Among 11 crystals that contain silicon, a crystal with a volume per atom of 18.05 Å³, within 0.50 Å³, is sought. Candidates are calculated one after the other with PBEsol in GPAW. The mean atomic mass of each candidate is already known and is listed below.

\begin{tabular}{lrr}
\hline
candidate & structure & mean atomic mass (u) \\
\hline
ZrPdSi & half-Heusler & 75 \\
Li2CdSi2Sn & R3m & 50 \\
Co2Pd2Si5Ge & P4mm & 54 \\
NbWSi3Ge & Cm & 72 \\
SiSn & P6\_3mc & 73 \\
SiGe2PbN4O2 & P1 & 47 \\
ZnHgSiSe2S2 & C2 & 74 \\
RuSiGe & half-Heusler & 67 \\
Si5Pb3 & Amm2 & 95 \\
SiGeSn2O8 & Immm & 39 \\
WSi3O8 & C2 & 33 \\
\hline
\end{tabular}

Earlier results for crystals that contain silicon show that those with a higher mean atomic mass mostly have a larger volume per atom. This trend is used to guide the choice of candidates. A first calculation was made for SiGeSn2O8, giving 10.36 Å³. Since the result was too low, RuSiGe was chosen next for its higher mean atomic mass of 67 u. A value of 15.88 Å³ was obtained. Drawing a straight line through the last two results gives a mean atomic mass of about 78 u for the target. Among those left, ZrPdSi (75 u) is nearest, and it yielded 18.31 Å³. Since this crystal meets the target, it is taken as the result of the search, which required three runs.